We determine the share of Ta replaced by Nb for which the formation energy of TaSi2 (P6_222) equals -0.57 eV/atom within 0.01 eV/atom, and we do so by running PBE calculations in SIESTA. We can only run the calculations at 0, 33.3, 66.7 and 100 %.

The first run, at 33.3 %, gives -0.51 eV/atom. This is too high, and one run does not show which way to move, so we make a second run at 66.7 %. It gives -0.54 eV/atom. Since the last step brings us closer without reaching the target, we go on to 100 %, which gives -0.56 eV/atom. The result falls within the tolerance, so no further run is needed.